Using Quantum ESPRESSO and HSE06, we sought the biaxial strain in its plane at which the minimum direct gap of Cu2WS4 (single layer) comes to 2.748 eV, with a tolerance of 0.004 eV. These calculations use structures relaxed with r2SCAN. No setting other than 0, +1, +2 and +4 % can be run.

The run at 0 % comes first and gives 2.761 eV.

With the first run at an extreme setting and its value too high, the search can only continue to one side. +2 % gives 2.711 eV.

As the target falls between the results for 0 % and +2 %, the run at +1 % is next, with 2.750 eV.

The target, 2.748 eV, is met within tolerance, and the search ends.

An interpolated setting of about +1.05 % would give exactly 2.748 eV.